Using MACE-MPA-0 in MACE, we calculate the longitudinal speed of sound of 13 crystals with the cubic perovskite structure one by one until one comes within 0.100 km/s of 5.296 km/s.

Known mean atomic mass of the candidates:

| candidate | mean atomic mass (u) |
|---|---|
| LaAlO3 | 42.78 |
| CsGaCl3 | 61.80 |
| BaSiO3 | 42.68 |
| ZrGeO3 | 42.37 |
| SrPbO3 | 68.56 |
| GdGaO3 | 54.99 |
| AlGaO3 | 28.94 |
| RbNbO3 | 45.27 |
| BaTiSe3 | 84.42 |
| MgSnO3 | 38.20 |
| CsSbO3 | 60.53 |
| SrGeO3 | 41.65 |
| KTaO3 | 53.61 |

To choose among the candidates, we lean on earlier results for crystals with the cubic perovskite structure. In those, a higher mean atomic mass mostly came with a lower longitudinal speed of sound. The first candidate is BaTiSe3, and its longitudinal speed of sound comes out as 3.822 km/s. To bring the value up, we choose a crystal with a lower mean atomic mass, namely SrPbO3 (68.56 u). The result is 5.100 km/s. From the last two results, a straight line suggests a mean atomic mass of about 66.13 u. Among the remaining crystals, CsGaCl3 with 61.80 u is closest. It gives 3.687 km/s. The result for CsGaCl3 moved away from the target, against the rule of thumb, so the mean atomic mass is not all that counts here. We carry on with the search. Since that falls short, we go for a lower mean atomic mass. RbNbO3, with a mean atomic mass of 45.27 u, gives 7.461 km/s. A linear estimate based on the last two results lands at a mean atomic mass of about 54.75 u. The nearest remaining candidate, GdGaO3 (54.99 u), gives 6.155 km/s. Drawing a straight line through the last two points, the target should be near a mean atomic mass of 61.38 u. We take CsSbO3 (60.53 u), the nearest one left, and get 5.252 km/s. So this crystal matches within the tolerance, and the search stops here.